# On the choice of biaxial strain in the (001) plane for a specified elastic constant C33 in Al2SbAs (P-4m2)

Calculations with PBEsol, carried out in Quantum ESPRESSO, are used to find the biaxial strain in the (001) plane at which Al2SbAs (P-4m2) has an elastic constant C33 of 105 GPa, to within 1 GPa. At settings other than -2, -1, 0, +1 and +2 %, no runs could be done.

Starting at +2 %, one obtains 80 GPa. The value from the first run is too low, and that run used the extreme setting. Accordingly, the search continues on the one remaining side with 0 %, which gives 92 GPa. By a linear estimate based on the last two runs, the target lies at about -2.2 %. The next run is therefore at -2 %, with the result 106 GPa. With 106 GPa at -2 %, the target of 105 GPa is met.